Finding the biaxial strain in the (0001) plane that gives BaVSe3 (P6_3/mmc) a set density of states near the Fermi level

For BaVSe3 (P6_3/mmc), the biaxial strain in the (0001) plane that gives a density of states near the Fermi level of 0.79 states/eV per atom, within 0.01 states/eV per atom, is sought with PBE calculations in GPAW 26.7.0. The search is limited to runs at -1, 0, +1 and +2 %.

At 0 %, the result is 0.76 states/eV per atom. One run cannot tell which way raises the value. A run at +2 % gives 0.82 states/eV per atom. The last two runs, joined by a straight line, point to about +1.0 %. +1 % is the closest available and gives 0.79 states/eV per atom. This is within tolerance of the target, 0.79 states/eV per atom, and the search ends after three runs.